### Finding the right biaxial strain in the (0001) plane for a target mean nearest-neighbour distance of Ta5Al2C3 (R-3m)

For Ta5Al2C3 (R-3m), which biaxial strain in the (0001) plane brings the mean nearest-neighbour distance to 2.331 Å, give or take 0.001 Å? We find out by running PBE in VASP 6.6.1. Only the settings -2, -1, 0, +1 and +2 % can actually be computed here.

A first run at +2 % comes out at 2.338 Å.

We are too high at the moment. Recall that stretching a crystal usually moves its atoms apart. Following that, we try 0 % next, which gives 2.327 Å.

From a linear estimate, the target should lie near +0.7 %. The closest setting available is +1 %, giving 2.333 Å.

Neither 0 % nor +1 % gives a result within the tolerance, although the target of 2.331 Å lies between them. Of the two, +1 % comes closest with 2.333 Å. Drawing a straight line between the two results, we would reach the target at about +0.7 %.